Can one of 14 crystals that contain fluorine reach an effective hole mass of 2.14 mₑ? A match within 0.10 mₑ counts. We test candidates one after another with r2SCAN, run in GPAW. Past calculations have worked out the minimum direct gap for each of these crystals. The table below collects them.

| candidate | minimum direct gap (eV) |
|---|---|
| CsPbF3 (R3c) | 3.963 |
| CsBiF4 (R-3m) | 5.137 |
| CaCdPF (P4/nmm) | 1.610 |
| HgHF (half-Heusler) | 1.770 |
| KAlF4 (I-4m2) | 7.539 |
| NaPF4 (R-3m) | 3.424 |
| Na3ScBr4F2 (I4/mmm) | 4.110 |
| TlF (rock salt) | 2.293 |
| Rb2KAsF6 (Fm-3m) | 4.974 |
| BaNaF3 (cubic perovskite) | 6.791 |
| CsGeF3 (R3c) | 4.729 |
| KGaF4 (I-4m2) | 6.156 |
| CsPbF3 (cubic perovskite) | 3.112 |
| ZnBe2F6 (C222) | 6.713 |

For crystals that contain fluorine, earlier results point one way. When the minimum direct gap is larger, the effective hole mass is mostly larger too. That helps decide which candidate to try.

We start with TlF. The result is 0.49 mₑ.

That is too low. So the next crystal should have a larger minimum direct gap. We pick CsGeF3, with 4.729 eV. It gives 1.30 mₑ.

Fitting a straight line to the last two results gives a minimum direct gap of about 7.255 eV. So KAlF4 is next, at 7.539 eV. Its result is 3.57 mₑ.

A linear estimate points to a minimum direct gap near 5.769 eV. The nearest remaining candidate is KGaF4, with 6.156 eV. Its result is 3.72 mₑ.

KGaF4 breaks the rule of thumb. Its result is further from the target. Other things besides the minimum direct gap matter. The search continues. To bring the value down, we need a smaller minimum direct gap. Rb2KAsF6 has 4.974 eV and gives 2.09 mₑ.

That matches the target of 2.14 mₑ. The search ends here, after five runs.